## Screening crystals that contain lanthanum for a target formation energy

The goal was to identify which of 12 crystals that contain lanthanum has a formation energy of -2.63 eV/atom to within 0.10 eV/atom. For this purpose, the formation energy was calculated with PBE in the unnamed plane-wave code, one candidate after another.

The candidates and their volume per atom, taken from earlier calculations, are summarised in the following table.

| candidate | structure | volume per atom (Å³) |
|---|---|---|
| LaAs | zinc blende | 39.450 |
| La4Sb2BrClF4 | Pmm2 | 22.949 |
| LaYTi2O6 | P4/mmm | 12.035 |
| LaY2GaO6 | P3m1 | 13.613 |
| LaMn2Ir2As12 | C2/m | 18.283 |
| La4ZrHf3O14 | R-3m | 14.467 |
| La7Ir3 | P6_3mc | 29.759 |
| La2Pb | P6_3/mmc | 33.334 |
| LaGaO3 | R-3c | 12.164 |
| La3Ga2TlPb3 | P3 | 29.221 |
| La3GdPt4Bi4 | P-43m | 27.725 |
| LaSiGe | I-4m2 | 23.098 |

Since earlier results for crystals that contain lanthanum show that a higher formation energy is mostly found where the volume per atom is larger, the search was directed accordingly.

The search started with LaMn2Ir2As12, whose formation energy comes out as -0.46 eV/atom. As the value lies above the target, the search continued with LaGaO3, which has a smaller volume per atom of 12.164 Å³ and gives -2.64 eV/atom. This candidate is accordingly the crystal in question, which brought the search to an end.